Which of 11 films with (11-20) faces has an electron affinity of 2.807 eV, within 0.040 eV? We calculate the electron affinity candidate by candidate with PBE0 in the unnamed plane-wave code. We first relax all structures with PBEsol and then run the calculations on them. We take the band gap of each candidate from earlier calculations and collect it in the table below.

```
candidate          crystal structure    film  band gap (eV)
AlGa4Sb5(11-20)                  R3m   8.7 Å          1.753
AlIn4Sb2P3(11-20)                R3m   8.6 Å          2.267
ScZnInO4(11-20)                  R3m   8.5 Å          4.187
LaAlO3(11-20)                   R-3c  10.7 Å          5.958
Zn5Te3S2(11-20)                  R3m   8.2 Å          3.489
MgGaInO4(11-20)                  R3m   6.7 Å          4.102
Pb5Te2Se2S(11-20)                R3m   4.4 Å          2.615
ZnS(11-20)                    P6_3mc   7.6 Å          4.589
Sc3InN4(11-20)                  R-3m   8.0 Å          2.074
Al2TeC(11-20)                    R3m  10.8 Å          1.917
AlBiO3(11-20)                    R3c  10.7 Å          3.971
```

Among films with (11-20) faces, a larger band gap has mostly gone together with a smaller electron affinity in earlier results, and the search makes use of this.

We start with AlGa4Sb5(11-20). The calculation gives 3.488 eV. This is too high, so we take a crystal with a larger band gap next: Zn5Te3S2(11-20), whose band gap is 3.489 eV. It gives 2.814 eV. The value meets the target of 2.807 eV within the tolerance, so this crystal is the one we want.